Target: a formation energy of -1.178 eV/atom ± 0.090 eV/atom, sought among 12 crystals of four elements. Each candidate is a separate PBEsol calculation in the unnamed plane-wave code.

Values of mean nearest-neighbour distance from earlier calculations are listed for every candidate below.

```json
[
  {"candidate": "Co3PdSi3Ge (R3)", "mean nearest-neighbour distance (Å)": 2.3408},
  {"candidate": "Ru2SnPb3O9 (P4/mmm)", "mean nearest-neighbour distance (Å)": 2.1334},
  {"candidate": "Ag4As4Se7S (R3m)", "mean nearest-neighbour distance (Å)": 2.6816},
  {"candidate": "Ta2V3CN4 (I4/mmm)", "mean nearest-neighbour distance (Å)": 2.0438},
  {"candidate": "FeRuSb2O6 (R3)", "mean nearest-neighbour distance (Å)": 2.0177},
  {"candidate": "HfSiSnO6 (P2)", "mean nearest-neighbour distance (Å)": 1.7604},
  {"candidate": "Cd2Si2Sb3P (C2)", "mean nearest-neighbour distance (Å)": 2.4601},
  {"candidate": "TaNbVN3 (P-6)", "mean nearest-neighbour distance (Å)": 2.0491},
  {"candidate": "HfTa3Al2C2 (P3m1)", "mean nearest-neighbour distance (Å)": 2.3461},
  {"candidate": "Ti5In2CoN2 (I4/mmm)", "mean nearest-neighbour distance (Å)": 2.1893},
  {"candidate": "MnCoSeC (Pmn2_1)", "mean nearest-neighbour distance (Å)": 2.0099},
  {"candidate": "TiAlBi2O6 (R-3)", "mean nearest-neighbour distance (Å)": 2.0266}
]
```

For crystals of four elements, earlier results link a larger mean nearest-neighbour distance to a higher formation energy in most cases, so candidates were chosen with this in mind.

1. Ag4As4Se7S is calculated first and gives -0.086 eV/atom.
2. With the result too high, the next choice is Co3PdSi3Ge, which has a smaller mean nearest-neighbour distance (2.3408 Å). The calculation gives -0.508 eV/atom.
3. Draw a straight line through the last two results. It reaches the target near a mean nearest-neighbour distance of 1.7997 Å. The closest remaining candidate is HfSiSnO6 (1.7604 Å), and it gives -2.440 eV/atom.
4. Taking the last two results as points on a straight line places the target at a mean nearest-neighbour distance near 2.1395 Å. With 2.1334 Å, Ru2SnPb3O9 is the nearest remaining candidate. It gives -1.109 eV/atom.

As this is close enough to the target of -1.178 eV/atom, no further crystals were examined.